**Finding the biaxial strain in the (100) plane that gives KFe2BiAs (I4mm) the volume per atom I want**

The aim is to locate the biaxial strain in the (100) plane for which the volume per atom of KFe2BiAs (I4mm) comes to 21.357 Å³ within 0.008 Å³, using WC in SIESTA 5.4.2. Only 0, +0.75, +1.5 and +2.25 % are available as settings for the runs.

Starting at 0 %, the calculation yields 21.278 Å³.

At this point the result is too low. We know that stretching a crystal usually gives it more volume, so the search moves to +1.5 %, and that run gives 21.360 Å³. That falls within the tolerance, so no further runs are needed.